Target volume per atom of Co2NiCu (Pmm2) and the biaxial strain in the (001) plane that yields it

For Co2NiCu (Pmm2), we vary the biaxial strain in the (001) plane until the volume per atom matches 10.38 Å³ within 0.02 Å³. All runs use PBEsol in SIESTA 5.4.2. The available settings are limited to -3.6, -2.4, -1.2 and 0 %.

At 0 %, the first calculation yields 10.65 Å³. So far the result is too high. From physics, stretching a crystal usually gives it more volume. This points to -1.2 %, and the run gives 10.52 Å³. A straight line through the last two runs reaches the target at about -2.5 %. The nearest available setting is -2.4 %, which gives 10.38 Å³. This lies within the tolerance of the target, and the search ends here.